### Si2GeSnO8 (Pm): setting the density by biaxial strain in the (100) plane

Sought here is the biaxial strain in the (100) plane that gives Si2GeSnO8 (Pm) a density of 5.479 g/cm³ within 0.006 g/cm³. The values come from SevenNet-l3i5 in SevenNet 0.13.0. Sampling is restricted to -2.25, -1.5, -0.75 and 0 %, with nothing in between.

Starting at −1.5 % yields 5.559 g/cm³.

So far the result is too high. Because stretching a crystal usually lowers its density, the search turns to 0 %. The run there gives 5.480 g/cm³. This falls within the tolerance, so the search for 5.479 g/cm³ ends with two runs.